Which strain along [001] under uniaxial stress brings the Fermi velocity of Ag3Pd (I4/mmm) to 9.68 ×10⁵ m/s? We accept anything within 0.02 ×10⁵ m/s. To find out, we run PBEsol in FLEUR MaX-R8.1. The geometries were fixed in advance. They had been relaxed with PBE. The catch is that runs exist for -1.5, 0, +1.5 and +3 % and for nothing in between.

At +3 %, the first run gives 9.62 ×10⁵ m/s.

At the extreme setting used first, the computed value is too low. The remaining settings lie on a single side, and 0 % is taken next. It gives 9.83 ×10⁵ m/s.

Draw a straight line through the last two runs. It hits the target at about +2.1 %. The nearest setting we can use is +1.5 %, and it gives 9.67 ×10⁵ m/s.

This meets the target 9.68 ×10⁵ m/s within the tolerance. No more runs are needed.